Search of crystals of space group Pnma for a crystal of given Debye temperature

I search 11 crystals of space group Pnma for a Debye temperature of 467 K ± 20 K, calculating one candidate after another with PBEsol in VASP 6.6.1. The table shows the mean atomic mass, which is known for all candidates.

| candidate | mean atomic mass (u) |
|---|---|
| BaBr2 | 99 |
| MoP | 63 |
| CoB | 35 |
| TiCu | 56 |
| ZrNiSi | 59 |
| Sr2Ge | 83 |
| LaSi | 83 |
| LiZnF3 | 26 |
| PbCl2 | 93 |
| HfPdSi | 104 |
| ZrPdSi | 75 |

Earlier results for crystals of space group Pnma show that those with a higher mean atomic mass mostly have a lower Debye temperature. I use this to guide the choice. First, CoB: 781 K. The result is above the target. Next is ZrPdSi, whose mean atomic mass is higher at 75 u. It gives 470 K. It matches the target of 467 K, and I stop after two runs.